### Search over the biaxial strain in the (0001) plane for a target minimum direct gap in Ga4Se3S (P3m1)

At which biaxial strain in the (0001) plane does Ga4Se3S (P3m1) attain a minimum direct gap of 1.49 eV (tolerance 0.04 eV)? This is addressed with PBE+D3(BJ) calculations performed in VASP 6.6.1. Calculations are available only at the following settings: -3.6, -2.4, -1.2 and 0 %.

The first run, at 0 %, gives 0.91 eV.

With the first result, obtained at the end of the range, lying below the target, the remaining candidates all lie on one side. −2.4 % follows and yields 1.48 eV. This meets the target of 1.49 eV within tolerance, and the search stops.